**Adjusting the share of Se replaced by S to set the formation energy of Ti2TeSe3 (P3m1)**

The aim was to find the share of Se replaced by S that brings the formation energy of Ti2TeSe3 (P3m1) to -0.894 eV/atom, within a tolerance of 0.010 eV/atom, on the basis of PBE+D3(BJ) calculations carried out in VASP. Runs can be carried out only at 0, 33.3, 66.7 and 100 %, with no intermediate settings.

A first calculation at 100 % gives a value of -1.101 eV/atom. With the first run placed at one end of the range of settings and its result too low, all remaining candidates lie on a single side. Among them, 33.3 % comes next, and it gives -0.956 eV/atom. The linear estimate based on the last two runs is about 5 %, and the closest setting that can be used, 0 %, gives -0.888 eV/atom. This value is within the tolerance, so the search ends after three runs.